## Finding a set minimum direct gap among crystals of three elements

Question: which of 11 crystals of three elements has a minimum direct gap of 1.33 eV, within 0.04 eV? The minimum direct gap is calculated with PBE+rVV10L in VASP, one candidate at a time. Structures were relaxed with rVV10 before these calculations. The mean atomic mass is known for all candidates and is given here.

```
candidate  structure  mean atomic mass (u)
SnPbO2        Cmc2_1                 89.48
MgSnO2          P4mm                 43.75
Ge2SeS        Pmc2_1                 64.07
CdSn3O4         P4mm                 66.57
WMo3Te8         Pmm2                124.37
GeSnO2          P4mm                 55.83
ZnSnO2          P4mm                 54.02
GeSnSe2       Pmc2_1                 87.32
Mo2Te3Se        P3m1                108.95
CdSnO2          P4mm                 65.78
PtSn3S8        P-3m1                 67.31
```

For crystals of three elements, earlier results indicate that the minimum direct gap is mostly smaller where the mean atomic mass is higher. The search uses this to decide which candidate to try.

The first candidate is MgSnO2. Its minimum direct gap is 1.94 eV. Too high. Next is a crystal with a higher mean atomic mass, GeSnSe2 at 87.32 u. Result: 0.88 eV. A straight line through the last two points meets the target near a mean atomic mass of 68.82 u. Among those left, PtSn3S8 is nearest with 67.31 u. Its result is 1.34 eV. This is the one that was looked for, with the target of 1.33 eV met.